We want the density of ZnHgTeSe (R3m) at 6.53 g/cm³, within 0.01 g/cm³, and need the biaxial strain in the (0001) plane that gets us there. Method: PBE, program: VASP. The available settings are limited to -1.2, 0, +1.2 and +2.4 %, and the answer must be sought among these.

We started at +2.4 % and got 6.33 g/cm³. With the value too low and knowing that stretching a crystal usually lowers its density, we step over to +1.2 %. That run gives 6.43 g/cm³. The linear estimate says about 0.0 %. We ran the nearest available setting, 0 %, and got 6.53 g/cm³. That matches 6.53 g/cm³ within the tolerance. Search finished.

Here are all the runs from above, in the order they were made:

```
strain (%),density (g/cm³)
2.4,6.33
1.2,6.43
0,6.53
```